Which strain along [1-100] under uniaxial stress puts the volume per atom of WMoN2 (P-3m1) at 9.916 Å³, allowing 0.010 Å³ either way? Runs with PET-OMat-S in UPET provide the answer. Runs were possible at a fixed set of values, namely -4.5, -3, -1.5 and 0 %.

The first run, at 0 %, gives 10.128 Å³.

A known effect guides the next step: stretching a crystal usually gives it more volume. The value so far is too high. So the search moves to −1.5 %. That run gives 10.053 Å³.

A linear estimate from the last two runs puts the target near −4.2 %. We run at −4.5 %, the nearest setting. The result is 9.915 Å³.

That is within the tolerance, so the search ends here.